Which share of Ge replaced by C brings the shear modulus of Ge (diamond) to 61 GPa, give or take 7 GPa? The calculations below, done with PBEsol in the unnamed plane-wave code, settle it. Settings other than 0, 25, 50, 87.5 and 100 % could not be run, so only those values are covered.

A first run at 87.5 % yields 320 GPa. Since the value is too high and a single point gives no direction, I tried 50 % next, which gives 151 GPa.

Based on a straight line through the previous two runs, about 30 % should do it. Running at 25 %, the nearest option, gives 65 GPa. With that, the target is met within tolerance and no further runs are needed.

All runs in one place, in the order they were done:

| share replaced (%) | shear modulus (GPa) |
|---|---|
| 87.5 | 320 |
| 50 | 151 |
| 25 | 65 |